# Finding the pressure at which MgTiO3 (P4mm) reached a chosen lattice parameter c

The task was to find the pressure that brought the lattice parameter c of MgTiO3 (P4mm) to 4.5523 Å, within 0.0200 Å. Each run was a MACE-MPA-0 calculation done in MACE. We restricted ourselves to 0, 2.5, 5 and 10 GPa, because no calculations could be carried out at any other setting.

The first run, at 10 GPa, gave 4.3366 Å. At this point the value was too low. We knew that pressure usually shortens the lattice parameters, so we chose 5 GPa as the next setting, on the side that this pointed to. It gave 4.4638 Å. A straight line through the last two runs reached the target at about 1.5 GPa. The nearest setting available was 2.5 GPa, which gave 4.5392 Å. The value lay within the tolerance, and the search was complete after three runs.